We want to find the isotropic strain at which BeO (wurtzite) has a band gap of 7.6 eV, allowing 0.1 eV either way. Each run is a calculation with r2SCAN in the unnamed code. Runs are available at -5.68, -2.21, -0.91, 0, +2.78 and +3.99 % and at no other settings.

We start at −5.68 % and get 10.2 eV. The value from the first run, made at the end of the range, is too high. The remaining settings all lie on one side, so −0.91 % comes next. It yields 8.9 eV.

Drawing a straight line through the last two results, we expect the target near +3.86 %. We run at +3.99 %, the closest setting we can use, and get 7.3 eV. The straight line through our last two points crosses the target near +3.07 %. Running at +2.78 %, the closest setting, gives 7.7 eV. This is close enough: +2.78 % gives 7.7 eV, so the target of 7.6 eV is met after four runs.